Goal: find a crystal among 9 crystals of space group I-4m2 that contain selenium with a maximum zone-centre phonon frequency without LO shift of 283 cm⁻¹ ± 4 cm⁻¹. Each candidate gets its own SevenNet-0 run in SevenNet.

The table lists the bulk modulus of each candidate, known from previous calculations.

```
candidate   bulk modulus (GPa)
In2CuPSe2                   53
Mg3Te2Se                    38
Ga2CuPSe2                   67
Zn3Se2S                     62
Mg3Se2S                     48
Zn3Te2Se                    46
Hg3Se2S                     44
Cd3Se2S                     47
Cd5TeSe2S2                  44
```

For crystals of space group I-4m2 that contain selenium, previous results show the maximum zone-centre phonon frequency without LO shift is mostly higher where the bulk modulus is higher. We use this to pick the next candidate. First candidate: Cd3Se2S. Its maximum zone-centre phonon frequency without LO shift comes out at 239 cm⁻¹. That's too low, so next is a crystal with a higher bulk modulus: In2CuPSe2, at 53 GPa. It gives 285 cm⁻¹. That is the one. Finished after two runs.